Search among crystals that contain boron for a given basal-plane lattice thermal conductivity at 300 K

A search is made among 9 crystals that contain boron for a basal-plane lattice thermal conductivity at 300 K of 37 W/(m K), within 5 W/(m K). One candidate at a time is calculated, with PET-MAD-S 1.6+D3(BJ) in UPET 0.3.1.

Known in advance for all candidates is the mean atomic mass, given in the following table.

| candidate | structure | mean atomic mass (u) |
|---|---|---|
| BP | wurtzite | 20.9 |
| Al2BP3 | P3m1 | 26.3 |
| B3AsN2 | I-4m2 | 22.6 |
| BS | P-3m1 | 21.4 |
| BSe | P-3m1 | 44.9 |
| AlB2Sb3 | I-4m2 | 69.0 |
| AlBAs2 | R3m | 46.9 |
| AlBP2 | P3m1 | 24.9 |
| BTe | P-3m1 | 69.2 |

Among crystals that contain boron, a higher mean atomic mass has mostly gone with a lower basal-plane lattice thermal conductivity at 300 K in earlier results. The choice is guided by this. A first calculation, for B3AsN2, gives 72 W/(m K). The result is too high, so a crystal with a higher mean atomic mass is taken next: Al2BP3, with 26.3 u. It gives 40 W/(m K). This crystal is the one sought, and the search ends.